For Si4Ge5Sn (R3m), the biaxial strain in the (10-10) plane is sought at which the mean nearest-neighbour distance comes to 2.434 Å, within 0.001 Å. Each run is a calculation with PET-OMat-S in UPET. The set of settings at which calculations were possible is limited to -1.5, -1, -0.5 and 0 %.

The starting point is 0 %, for which the calculation returns 2.442 Å.

At this stage the result is too high. It is known that stretching a crystal usually moves its atoms apart, and the search therefore moves to -0.5 %. This setting gives 2.434 Å. The target is thus reached within the tolerance, and the search ends here.